We run MACE with MACE-MPA-0+D3(BJ) on Al2Ga2GeO8 (C2/m) and change the strain along [001] under uniaxial stress until the mean nearest-neighbour distance lands on 1.8590 Å, within 0.0005 Å. We can only run calculations at -1, 0, +1 and +2 %, so those are the settings we have to work with.

At 0 %, our first calculation gives 1.8520 Å.

Right now we are too low. Here the physics helps: stretching a crystal usually moves its atoms apart. That points us to +1 %, which gives 1.8554 Å.

If we draw a straight line through the last two points, it reaches the target near +2.1 %. We run the closest available setting, +2 %, and get 1.8590 Å.

That is within the tolerance, so we stop here after three runs.